Target: a minimum direct gap of 6.458 eV for YAlO3 (R-3), within 0.004 eV, set by pressure. Runs use mBJ in VASP. Before these calculations, each structure was relaxed with PBEsol. Calculations are available only at 0, 2, 4 and 8 GPa.

The search begins at 0 GPa, giving 6.371 eV.

Since the first run, at an extreme setting, came out too low, only the settings on one side remain. Setting 4 GPa follows and gives 6.418 eV.

By a straight line through the last two results, the target lies at about 7.4 GPa. Run at the nearest setting, 8 GPa: 6.459 eV.

The result is within the tolerance, so the search stops here, after three runs.